The aim is to find the pressure that gives ZrSnPb2O6 (R3m) a volume per atom of 13.165 Å³, within 0.040 Å³. This is worked out with a series of calculations using LDA in CP2K. The choice is limited to the settings that can actually be calculated, namely 0, 2.5, 5 and 7.5 GPa.

To begin with, a run at 0 GPa gives 13.711 Å³.

With the current value too high, we can use a simple physical fact. Pressure lowers the volume per atom. Following this, the search moves to 5 GPa and obtains 13.267 Å³.

That was a step the right way, but not a big enough one. At 7.5 GPa, further along, the result is 13.073 Å³.

The search ends without a match. Settings 5 GPa and 7.5 GPa sit next to each other and bracket the target of 13.165 Å³, but both results miss it by more than the tolerance. Of the two, 7.5 GPa comes closer, with 13.073 Å³. Drawing a straight line between them puts the target at roughly 6.3 GPa.